## Searching crystals that contain sulfur for a given transverse speed of sound

Exercise: which of 12 crystals that contain sulfur has a transverse speed of sound of 1.612 km/s, within 0.050 km/s? The transverse speed of sound is calculated with PBEsol in the unnamed plane-wave code, one candidate at a time. From earlier calculations, the candidates have the following values of volume per atom.

\begin{tabular}{lrr}
\hline
candidate & structure & volume per atom (Å³) \\
\hline
Bi4SeS5 & P2\_1/m & 24.759 \\
NaYSeS & Cm & 23.505 \\
GeSn3S8 & C2 & 26.726 \\
Hg3TeSeS & P3m1 & 29.422 \\
Pb6Te2Se3S & P3m1 & 29.517 \\
Cd6Te3Se2S & P31m & 30.439 \\
Cu2GeSe2S & Imm2 & 20.062 \\
Al2GaInS6 & R3 & 18.391 \\
ZnCd3Te2S2 & Cmm2 & 27.594 \\
Fe2TeSO8F2 & C2 & 12.914 \\
Sn4Se7S & R3m & 26.017 \\
Al3GaCd4As4S4 & R3m & 23.538 \\
\hline
\end{tabular}

Use the trend found earlier for crystals that contain sulfur: a larger volume per atom mostly means a lower transverse speed of sound. The first candidate is Fe2TeSO8F2, with a transverse speed of sound of 2.812 km/s. This is too high, so a crystal with a larger volume per atom comes next: NaYSeS, with a volume per atom of 23.505 Å³. It gives 2.704 km/s. Too high, so the next pick has a larger volume per atom: Cd6Te3Se2S, 30.439 Å³, giving 1.582 km/s. This is the crystal sought, found after three runs.